At which pressure does the lattice parameter b of InSbTe3 (Cm) reach 4.2272 Å, within 0.0050 Å? This is answered with PBEsol calculations in GPAW. Calculations can be carried out only at the following settings: 0, 0.5, 1 and 2 GPa.

Starting at 0 GPa, the result is 4.2832 Å. So far the result is too high, and pressure usually shortens the lattice parameters. This points to 0.5 GPa as the next setting, which yields 4.2559 Å. Using a straight line through the last two runs, the estimate is about 1.03 GPa. The nearest setting, 1 GPa, yields 4.2286 Å. This is within the tolerance of the target, and the search ends.